Which of 12 crystals that contain silver has a density of states near the Fermi level of 0.27 states/eV per atom, within 0.01 states/eV per atom? The density of states near the Fermi level is calculated for one candidate at a time with PBEsol+D3(BJ) in GPAW. The crystal structures were relaxed beforehand with a different method, PBEsol.

We already know the mean atomic mass of each candidate. These values are listed here.

| candidate | structure | mean atomic mass (u) |
|---|---|---|
| Cs2AgAuCl6 | Fm-3m | 78.34 |
| Ag3Sb | Pmm2 | 111.34 |
| InAgSe2 | R-3m | 95.16 |
| InAgSe2 | P4/nmm | 95.16 |
| InAg7AuBi | Pm | 127.59 |
| MgAg | CsCl type | 66.09 |
| Mg2Ag2CO | R3m | 48.73 |
| TlAgSe2 | R3m | 117.55 |
| Al5Cu4Ag | Cm | 49.70 |
| In4AgAuSn4 | C2 | 123.90 |
| ZnAg2Ge | F-43m | 88.44 |
| InAg7AuSn | Pm | 118.56 |

Among crystals that contain silver, a higher mean atomic mass mostly goes with a higher density of states near the Fermi level, as earlier results show. We use this to choose among the candidates. We start with InAgSe2 (R-3m), which gives 0.37 states/eV per atom. The result is above the target. The next choice is a crystal with a lower mean atomic mass: Al5Cu4Ag, at 49.70 u. It gives 0.22 states/eV per atom. Linear estimate: a mean atomic mass of about 64.85 u. Nearest candidate left: MgAg, with 66.09 u. Result: 0.27 states/eV per atom. The result lies within the tolerance around the target, which makes this crystal the answer to the search.